At which pressure does the effective hole mass of SO2 (Aea2) reach 1.41 mₑ, within 0.04 mₑ? We answer this with r2SCAN calculations in VASP. Structures come from an earlier relaxation with HSE06+D3. Settings available for runs: 0, 1.5, 3 and 6 GPa. Intermediate values are not covered.

The first run, at 1.5 GPa, gives 1.76 mₑ. The result lies above the target. To find the direction, a second run at 3 GPa follows, giving 1.59 mₑ. A straight line through the last two runs reaches the target at about 4.6 GPa. The nearest available setting is 6 GPa, which gives 1.42 mₑ. This is within the tolerance, so the search ends.